## Finding the thickness of a film with (0001) faces that gives Li (R-3m) a chosen work function

For Li (R-3m), a work function of 2.798 eV is targeted, with a tolerance of 0.010 eV. The thickness of a film with (0001) faces is varied, and each setting is calculated with BLYP in Quantum ESPRESSO 7.5. The geometries used here come from an earlier relaxation with r2SCAN. Only the settings 5, 7.4, 14.9 and 22.3 Å are accessible in the calculations.

Starting at 7.4 Å, the calculation returns 2.934 eV. The result lies above the target. To find the direction, a second run follows at 5 Å, giving 2.997 eV. This step went in the wrong direction. A run at 22.3 Å, on the other side, yields 2.797 eV. This result lies within the tolerance, so the search ends here.